## Finding the biaxial strain in the (0001) plane that gives Li2ZrTeO6 (R3) a chosen in-plane stress

The aim here is an in-plane stress of 1.696 GPa for Li2ZrTeO6 (R3), to within 0.300 GPa, by adjusting the biaxial strain in the (0001) plane. Each trial is a calculation with SevenNet-0 in SevenNet 0.13.0. It helps to keep in mind that the calculations cover just -1.6, -0.8, +0.8 and +1.6 %, and nothing beyond these settings.

We begin at +1.6 %, which gives 3.149 GPa. It is known that more stretching needs more tensile stress. Because the result obtained so far is too high, the next run uses +0.8 %, and it yields 1.617 GPa. That result lies within the tolerance, and the search ends here, after two runs. An interpolation between the runs suggests that the value would be exactly 1.696 GPa at about +0.841 %.